**A search among crystals that contain germanium for a chosen effective electron mass**

Among 11 crystals that contain germanium, I wanted to find one with an effective electron mass of 0.402 mₑ, allowing 0.020 mₑ. Rather than calculating all of them, I computed the effective electron mass with r2SCAN+D3(BJ) in the unnamed code for one candidate after another.

For each candidate I already have the minimum direct gap from previous calculations, which the following table lists.

| candidate | structure | minimum direct gap (eV) |
|---|---|---|
| HfGeO4 | P6_3mc | 5.2 |
| Zn2GeSnAs4 | I-4 | 0.6 |
| Ge3N4 | P6_3/m | 2.7 |
| HfGeO4 | Cmmm | 2.3 |
| ZnGeP2 | I-42d | 1.6 |
| ThGeO4 | I4_1/a | 4.9 |
| LiGeBO4 | I-4 | 5.9 |
| GeO2 | P6_222 | 4.1 |
| SiGeSn2O8 | P2/m | 2.4 |
| ZnGe2H6 | P2_1/c | 3.2 |
| InGeTe3 | R-3 | 1.0 |

In earlier results for crystals that contain germanium, the minimum direct gap and the effective electron mass have mostly risen together, a larger minimum direct gap going with a larger effective electron mass. I follow this trend in picking the next candidate.

The first candidate is HfGeO4 (Cmmm), with an effective electron mass of 0.373 mₑ. This is too low, so I turned to a crystal with a larger minimum direct gap: Ge3N4, whose minimum direct gap is 2.7 eV. It gives 0.260 mₑ. Against the tendency I had assumed, Ge3N4 moves the value away from the target. This shows that the minimum direct gap does not determine everything. The search continues. Since the value falls short of the target, the next candidate should have a larger minimum direct gap. I chose GeO2 (4.1 eV) and obtained 0.397 mₑ. With 0.397 mₑ, GeO2 lies within the tolerance of the target, and the search ends after three runs.